To find which of 13 crystals that contain magnesium reaches an effective hole mass of 2.725 mₑ (within 0.090 mₑ), I calculated candidates one after the other using TPSS in VASP. The table below collects the band gap of the candidates from earlier calculations.

| candidate | structure | band gap (eV) |
|---|---|---|
| MgCd2Se2S | P3m1 | 0.436 |
| MgSiO3 | R3c | 5.546 |
| MgSn2TeO6 | Fm-3m | 2.111 |
| MgCO3 | R-3c | 5.230 |
| Mg6AsP2Br3 | R32 | 0.899 |
| Mg3CdSe2S2 | Cm | 2.384 |
| MgZn3O4 | I-42m | 1.345 |
| Mg3CdSe4 | Cm | 2.139 |
| SrMg2Bi2 | P-3m1 | 0.625 |
| MgAl2O4 | spinel | 5.341 |
| Cs2Mg2SbP | P4mm | 1.188 |
| Mg4HfN4 | P-43m | 2.307 |
| MgCdSnO3 | Pmm2 | 0.790 |

To choose, I relied on what earlier results show for crystals that contain magnesium: where the band gap is larger, the effective hole mass is mostly larger too.

First up was MgCdSnO3, with a result of 1.525 mₑ.

With the result too low, Mg3CdSe2S2 came next because of its larger band gap (2.384 eV). It gave 0.596 mₑ.

That moved away from the target. So for Mg3CdSe2S2 the band gap alone doesn't decide it. Since the result was too low, I moved to a crystal with a larger band gap, MgAl2O4 (5.341 eV), and got 2.681 mₑ.

That puts it within the tolerance, so I stopped the search with this crystal.